**On the choice of pressure that gives CaTiO3 (cubic perovskite) a desired volume per atom**

We ask what pressure brings the volume per atom of CaTiO3 (cubic perovskite) to 10.515 Å³, allowing a deviation of 0.040 Å³. The answer is sought through calculations with LDA in CP2K 2026.2. The calculations, however, can be carried out only at the settings 0, 4, 8, 12 and 16 GPa, and the answer must therefore be sought among these values.

A first calculation at 8 GPa yields 10.666 Å³. It is known that pressure lowers the volume per atom. With the current value too high, this fixes the side on which the search must continue, and the run with 12 GPa returned 10.496 Å³. The result falls within the tolerance of the target, and the search is complete after two runs. If one interpolates between the runs, the value of exactly 10.515 Å³ corresponds to about 11.55 GPa.